### Search over share of P replaced by Sb for a target lattice parameter a of BP (zinc blende)

The target was a lattice parameter a of 5.2188 Å for BP (zinc blende), with a tolerance of 0.0400 Å, and the setting to find was the share of P replaced by Sb. All runs used PET-MAD-S 1.6+D3(BJ) in UPET 0.3.1. Only the settings 0, 25, 50, 75 and 100 % were available for runs, so I could not check anything in between.

The starting point was 50 %, and the run there gave 4.8655 Å. The result fell short of the target, and I did not yet know which way to go, so I ran 75 % next to find out. It gave 5.0391 Å.

The result had moved toward the target without reaching it, so I pushed on to 100 % and got 5.2237 Å. The result was within the tolerance, which ended the search after three runs.